**Finding the strain along [111] under uniaxial stress that gives Ni2AgSn (Heusler) a chosen transverse strain**

This entry seeks the strain along [111] under uniaxial stress at which Ni2AgSn (Heusler) has a transverse strain of 0.46 %. A deviation of 0.09 % is accepted. The runs use LDA in CP2K. The permitted settings are -3, -1.5, +1.5 and +3 %. Runs at other settings are not possible.

Starting at +3 % gives a value of −0.88 %.
The value so far is too low. It is known that a crystal that is stretched in one direction usually shrinks across it. The next setting is chosen on the side this points to. That setting is −1.5 %. It gives 0.44 %.
The tolerance is met. The search is complete after two runs.